The aim here is to find the biaxial strain in the (010) plane at which TiNi (P2_1/m) has a minimum optical phonon frequency of 155 cm⁻¹, give or take 1 cm⁻¹, using calculations with r2SCAN in the unnamed code. Only certain settings are open to the calculations here, namely -4.5, -3, -1.5 and 0 %.

Starting at −3 %, we obtain 163 cm⁻¹. So far the value is too high, and with a single run there is no telling which direction helps. At 0 %, the second run gives 155 cm⁻¹. That is within the tolerance, so the search stops here.